**Search over strain along [001] under uniaxial stress for a chosen uniaxial stress of Ca3Pb (Cu3Au type)**

This section looks for the strain along [001] under uniaxial stress that gives Ca3Pb (Cu3Au type) a uniaxial stress of −0.31 GPa, within 0.07 GPa. All runs use PBEsol in VASP. Calculations are available only at -1.6, -0.8, +0.8 and +1.6 %.

Run 1 is at +1.6 % and gives 0.73 GPa.

A result that is too high calls for a change of setting. The change is chosen because more stretching needs more tensile stress. +0.8 % is taken next. It yields 0.36 GPa.

A linear estimate from the last two runs puts the target near −0.65 %. The closest setting that can be used is −0.8 %. The run there gives −0.34 GPa.

This is within the tolerance. The search ends here.